Bi5SbTe8Se (single layer): adjusting biaxial strain in its plane to reach a given electron affinity

The task in this entry is to find the biaxial strain in its plane at which the electron affinity of Bi5SbTe8Se (single layer) comes to 4.626 eV, with a tolerance of 0.030 eV. I use MS2 in VASP. Only the settings -2, -1, 0, +1 and +2 % are open to calculation.

The first run, at 0 %, gives 4.480 eV. Too low. To find the direction I need a second point, and at +2 % I obtain 4.782 eV. Drawing a straight line through the two latest results, I expect the target at roughly +1.0 %. The nearest setting I can use is +1 %. It gives 4.633 eV. The result falls inside the tolerance, and I stop the search at this point.

For reference, here are all the runs described so far, in the order they were made.

```
strain (%),electron affinity (eV)
0,4.480
2,4.782
1,4.633
```